Finding the strain along [0001] under uniaxial stress that gives HfS2 (CdI2 type) the wanted band gap

The aim was to find the strain along [0001] under uniaxial stress at which HfS2 (CdI2 type) has a band gap of 0.91 eV, to within 0.01 eV, using rev-vdW-DF2 calculations in VASP 6.6.1. Calculations are available only at -2, -1, 0, +1 and +2 %, so the answer is limited to these settings.

At +1 %, the starting point, the result is 0.95 eV. The value is above the target, but a single run gives no direction, so we tried +2 % next and obtained 0.99 eV. From a straight line through the two latest points, the target should lie at about 0.0 %. The closest setting, 0 %, gives 0.91 eV. This lies within the tolerance around the target of 0.91 eV, so the search ends after three runs.